Task: find the biaxial strain in the (001) plane at which CrW3O12 (Cm) has a density of 5.729 g/cm³ (tolerance 0.010 g/cm³). Method: MACE-MPA-0, in MACE 0.3.16. Only the settings 0, +1, +2 and +3 % are available for calculation.

Run 1 (0 %): 5.819 g/cm³.

It is known that stretching a crystal usually lowers its density. With the value too high, the search moves to +2 %, which gives 5.642 g/cm³.

A straight line through the last two runs reaches the target at about +1.0 %. The nearest available setting is +1 %, which gives 5.728 g/cm³.

This is close enough to the target, and the search ends here after three runs.